Question: which biaxial strain in the (001) plane gives HfSi2SnO8 (I-4m2) a minimum direct gap of 2.894 eV, to within 0.010 eV? Runs with SIESTA at the LDA level settle it. Runs are available only at -1.5, -1, -0.5 and 0 %.

A first calculation at -1.5 % yields 2.962 eV.

Since the first run was already at an end of the range and came out too high, all remaining settings lie on one side. -1 % is next and gives 2.892 eV. The result is within tolerance, which ends the search after two runs.